Search over biaxial strain in the (001) plane for a chosen volume per atom of TiZn6W (P4/mmm)

Runs with LDA in VASP 6.6.1 are used to find the biaxial strain in the (001) plane at which TiZn6W (P4/mmm) reaches a volume per atom of 13.835 Å³. A deviation of up to 0.020 Å³ is accepted. Calculations are available only at 0, +1, +2 and +3 %.

The starting point is 0 %. There the value is 13.564 Å³. A result that is too low calls for a change of setting. The change is chosen because stretching a crystal usually gives it more volume. +2 % is taken next. It yields 13.828 Å³. The target of 13.835 Å³ is reached within the tolerance. The search ends after two runs.